## Finding a crystal of the right maximum zone-centre phonon frequency without LO shift among crystals of space group P3m1

Which of the 12 crystals of space group P3m1 has a maximum zone-centre phonon frequency without LO shift of 1151.74 cm⁻¹, within 20.00 cm⁻¹? We calculate the maximum zone-centre phonon frequency without LO shift of one candidate after another with LDA in Quantum ESPRESSO. For reference, the table lists the volume per atom of each candidate, taken from earlier calculations.

```
candidate  volume per atom (Å³)
Al4AsP3                  20.598
GaBSbP                   18.512
YInN2                    16.009
InBN2                    10.072
Zn2SeS                   20.019
YScAlN3                  10.980
LiBS2                    14.302
YScInN3                  12.323
ScInN2                   14.305
CaZnSeS                  24.890
YScGaN3                  11.300
Al3AsP2                  20.789
```

Within crystals of space group P3m1, those with a larger volume per atom have in earlier results mostly shown a lower maximum zone-centre phonon frequency without LO shift, so the volume per atom serves as a guide when choosing among the candidates.

We start with YScInN3 and obtain a maximum zone-centre phonon frequency without LO shift of 600.39 cm⁻¹.

The value is too low. A smaller volume per atom should help, so we take InBN2, whose volume per atom is 10.072 Å³, and obtain 1156.37 cm⁻¹.

We have therefore found the crystal in question and can stop here.